This workflow looks for the pressure that brings the lattice parameter a of InNi2Sb (P2_1) to 4.870 Å, with a tolerance of 0.003 Å. The calculations use MACE-MPA-0 in MACE. Runs are available only at the following settings: 0, 3, 6, 9 and 12 GPa.

A first run is made at 0 GPa. It gives 4.903 Å.

Because pressure usually shortens the lattice parameters, and the value so far is too high, the workflow moves to 3 GPa. This run gives 4.883 Å.

The last two results define a straight line that reaches the target at about 5.0 GPa. Since the closest setting available is 6 GPa, the next run uses it and gives 4.870 Å.

This result is within the tolerance, so the search ends here.